Out of 10 sheets that contain tin, which one has an energy above the bulk of 0.34 J/m², to within 0.01 J/m²? I calculated the candidates one by one with r2SCAN+D3(BJ) in the unnamed code.

Here is the layer spacing for each candidate, taken from earlier calculations:

| candidate | form | layer spacing (Å) |
|---|---|---|
| GeSn2Se5S | 2 layers | 6.1884 |
| Nb2Sn3S10 | 2 layers | 5.8219 |
| PtSn2Se2S4 | 2 layers | 5.8962 |
| Sn3Se4S2 | 2 layers | 6.1817 |
| ZnSn3O4 | 3 layers | 4.6404 |
| BaSnF4 | 2 layers | 10.8579 |
| MgSn2O3 | 2 layers | 4.8694 |
| ZrHfSn2S8 | 2 layers | 5.9527 |
| Sn3TeSe8 | 2 layers | 6.3270 |
| HfSn3S8 | 2 layers | 5.9614 |

To choose the next candidate, it helps that for sheets that contain tin a larger layer spacing has mostly gone with a lower energy above the bulk in earlier results. The first candidate, GeSn2Se5S, gives 0.32 J/m². This is too low. Going to a smaller layer spacing leads to Nb2Sn3S10, at 5.8219 Å, which gives 0.34 J/m². With this result the crystal counts as a match for 0.34 J/m², and no further candidates need to be checked.